The aim was to find, among 10 crystals that contain tantalum, a crystal whose maximum zone-centre phonon frequency without LO shift is 690.51 cm⁻¹ to within 20.00 cm⁻¹. Each candidate was calculated separately using PET-MAD-S 1.6 in UPET.

For guidance, the table gives the known mean atomic mass of every candidate.

```
candidate	structure	mean atomic mass (u)
Ta3VC2	P3m1	103
Ta5AlC6	Pmmm	84
TaW2N3	R32	98
Ta8CN7	Pm	97
TaW6	I4/mmm	183
Ta2W3CN4	Cm	98
TiTaMo2	P2/m	105
Ta2Mo	Fmmm	153
Ti2Ta3V2C7	R-3m	59
HfTaSi	Pnma	129
```

Among crystals that contain tantalum, a higher mean atomic mass has generally gone together with a lower maximum zone-centre phonon frequency without LO shift in earlier results. The selection here is guided accordingly. Starting with TaW2N3, the result is 513.53 cm⁻¹. That is too low, so the next candidate should have a lower mean atomic mass: Ti2Ta3V2C7, at 59 u. It gave 692.87 cm⁻¹. This is the crystal in question, and the search ends after two runs.